The aim is to find, among 13 crystals that contain boron, one with a volume per atom of 13.1 Å³, within 0.5 Å³. Candidates are calculated one by one with PET-OMat-S in UPET. The following table gives the known mean atomic mass of every candidate.

```json
[
  {"candidate": "AlAuRu3B7 (Pm)", "mean atomic mass (u)": 50.24},
  {"candidate": "InBN2 (P3m1)", "mean atomic mass (u)": 38.41},
  {"candidate": "B4SbN3 (Cm)", "mean atomic mass (u)": 25.88},
  {"candidate": "Al2InB3Sb5As (P1)", "mean atomic mass (u)": 73.74},
  {"candidate": "Hf6Sn2B (P-62m)", "mean atomic mass (u)": 146.57},
  {"candidate": "ScBN2 (R-3m)", "mean atomic mass (u)": 20.95},
  {"candidate": "HfB12 (Fm-3m)", "mean atomic mass (u)": 23.71},
  {"candidate": "GdCoAgB2 (I-4m2)", "mean atomic mass (u)": 69.13},
  {"candidate": "BC2N (Pmm2)", "mean atomic mass (u)": 12.21},
  {"candidate": "MoB2 (P6/mmm)", "mean atomic mass (u)": 39.19},
  {"candidate": "Ru2B3 (P6_3/mmc)", "mean atomic mass (u)": 46.91},
  {"candidate": "Li2YB2C (I4/mmm)", "mean atomic mass (u)": 22.74},
  {"candidate": "NiB (CsCl type)", "mean atomic mass (u)": 34.75}
]
```

In earlier results for crystals that contain boron, the volume per atom is mostly larger when the mean atomic mass is higher. This is used to choose the next candidate.

1. Run 1 is InBN2. Its volume per atom is 10.8 Å³.
2. The result falls short of the target. Next is a crystal with a higher mean atomic mass, Ru2B3 (46.91 u), which gives 9.5 Å³.
3. Against expectation, Ru2B3 moved the result away from the target. The mean atomic mass is a rough guide only. To bring the value up, Al2InB3Sb5As is taken next, with a higher mean atomic mass of 73.74 u. It gives 23.9 Å³.
4. From the last two points, a linear estimate points to a mean atomic mass of roughly 53.62 u. AlAuRu3B7, with 50.24 u, is the nearest candidate left. Its result is 10.4 Å³.
5. The straight line through the last two results reaches the target at a mean atomic mass of about 54.94 u, and GdCoAgB2 (69.13 u) is closest among those left. It gives 13.0 Å³.

This crystal meets the criterion, so no further candidates are checked.